This entry records the search for the pressure at which the density of states near the Fermi level of NiCuRu (Imm2) reaches 1.49 states/eV per atom, within 0.01 states/eV per atom. Each run is a PBEsol calculation performed in GPAW. Calculations are available only at the following settings: 0, 2.5, 5, 7.5 and 10 GPa.

A first calculation at 0 GPa returns 1.51 states/eV per atom. At the extreme setting used first, the value was too high. This leaves only the settings on one side to be tried. The run at 2.5 GPa gives 1.48 states/eV per atom. The deviation from the target is within the tolerance, and the search stops here.